For WSeS (Pm), the question is which share of S replaced by Te brings the volume per atom to 19.43 Å³, within 0.20 Å³. Runs with rev-vdW-DF2 in VASP 6.6.1 settle it. For this question the available settings are 0, 25, 50, 75 and 100 %, and the answer must be drawn from among them.

The first run, at 50 %, gives 21.10 Å³. The value is too high. Since one run alone does not show which way to go, we make a second at 0 %, which gives 19.31 Å³. The target of 19.43 Å³ is thus met within the tolerance, and the search ends. An interpolation between the runs places the exact value of 19.43 Å³ at about 3.4 %.